For Al3GaB2N6 (P3m1), we seek the pressure giving a density of 3.842 g/cm³, with a tolerance of 0.009 g/cm³, from PET-OMat-S calculations carried out in UPET 0.3.1. Calculations are available only at 0, 2.5, 5 and 10 GPa.

The calculation at 0 GPa, the starting point, gives 3.814 g/cm³. The value so far is too low. Since pressure raises the density, the next run used 5 GPa, which gave 3.900 g/cm³. A straight line through the last two runs reaches the target at about 1.6 GPa. The nearest available setting, 2.5 GPa, gives 3.858 g/cm³. Although 3.842 g/cm³ falls between the results for the adjacent settings 0 GPa and 2.5 GPa, neither lies within the tolerance. The closest result is 3.858 g/cm³, from 2.5 GPa. A linear estimate between the two places the target at about 1.6 GPa.